Matching a wanted mean nearest-neighbour distance within crystals of four elements

Search over 15 crystals of four elements for a mean nearest-neighbour distance of 2.5061 Å, within 0.0500 Å. One HSE06 calculation per candidate, run in VASP.

Each candidate's mean atomic mass is known in advance, as follows:

| candidate | structure | mean atomic mass (u) |
|---|---|---|
| Mg2ScCuS4 | I-42m | 35.67 |
| Ba4BiPS | I4mm | 117.33 |
| Ba2LuRuO6 | Fm-3m | 64.67 |
| Zr2SiGeO8 | I-4m2 | 34.26 |
| Mg2Ge2Sb3As | C2 | 79.26 |
| TaVBi2O8 | P2/c | 64.82 |
| Mg2AlCuS4 | I-42m | 33.42 |
| ZnCdPbSe3 | P3m1 | 103.65 |
| CdCu2SiTe4 | I-42m | 97.25 |
| Cd2CuAg3I8 | C2 | 116.23 |
| InCdAgSe3 | Cm | 95.34 |
| Pb8TeSe3S4 | Pm | 134.40 |
| Sr2TaAlO6 | Fm-3m | 47.92 |
| AgHgSCl | Pmma | 93.99 |
| AlIn3Ag4Se8 | C2 | 89.67 |

Earlier results for crystals of four elements show that those with a higher mean atomic mass mostly have a larger mean nearest-neighbour distance. This guides the choice of the next candidate.

The search starts at Cd2CuAg3I8, which gives a mean nearest-neighbour distance of 2.7684 Å. Too high. AgHgSCl, whose mean atomic mass is 93.99 u, is lower in mean atomic mass and gives 2.4970 Å. The search ends with AgHgSCl at 2.4970 Å. Target 2.5061 Å, two runs in total.